## Density of crystals of space group Pmma: search for a set value

Question: which of the 9 crystals of space group Pmma has a density of 8.4 g/cm³, within 0.5 g/cm³? The density is calculated with LAK in VASP, one candidate at a time. The table gives the known mean atomic mass of each candidate.

```
candidate  mean atomic mass (u)
VPt                      123.01
LaZrNO2                   55.23
LaHfNO2                   72.68
SiGe                      50.36
SiC                       20.05
PtMo                     145.52
SiSn                      73.40
PtW                      189.46
LaTiNO2                   46.56
```

For crystals of space group Pmma, earlier results indicate that mean atomic mass and density mostly rise together: a higher mean atomic mass usually means a higher density. The next candidate is picked on this basis.

For SiC, the first candidate, the density is 3.1 g/cm³.

Too low, so a crystal with a higher mean atomic mass is next: LaHfNO2, with mean atomic mass 72.68 u. It gives 8.4 g/cm³.

This crystal is the one sought, and the search ends.